The volume per atom we want: a search through crystals that contain neodymium

I search 14 crystals that contain neodymium for a volume per atom of 10.67 Å³, within 0.40 Å³. Each candidate gets its own PBE+U calculation in VASP. I start from the known mean atomic mass of the candidates, listed here.

\begin{tabular}{lr}
\hline
candidate & mean atomic mass (u) \\
\hline
Nd2GdAlCo3 (Cmcm) & 92.8 \\
NdTbCo2O6 (Pmc2\_1) & 51.7 \\
NdMn5Cu2O12 (Immm) & 36.9 \\
Sr2Nd2Mn3O10 (I4/mmm) & 46.4 \\
NdEu2GaCo3 (Cmcm) & 99.2 \\
NdEuB12 (Fm-3m) & 30.4 \\
Li8Nd5Eu2Si10 (Cmmm) & 54.5 \\
Nd2Mn3Sb3O14 (C2/m) & 47.4 \\
NdGdFe12P7 (P-6) & 56.6 \\
LaNdCo2O6 (Pmc2\_1) & 49.7 \\
CaNd3Mn4O12 (Pm) & 44.2 \\
CaNdCoO4 (Cmcm) & 43.9 \\
NdEu2Ni13B2 (P6/mmm) & 68.5 \\
SrNd3Ni2O8 (Amm2) & 54.7 \\
\hline
\end{tabular}

Earlier results for crystals that contain neodymium show that those with a higher mean atomic mass mostly have a larger volume per atom, and I use that to guide the choice.

The first candidate is NdEuB12, with a volume per atom of 10.23 Å³.

The result falls short, so a crystal with a higher mean atomic mass comes next. For NdMn5Cu2O12 (36.9 u) I get 10.50 Å³.

It falls within the tolerance, so this crystal is the one, found after two runs.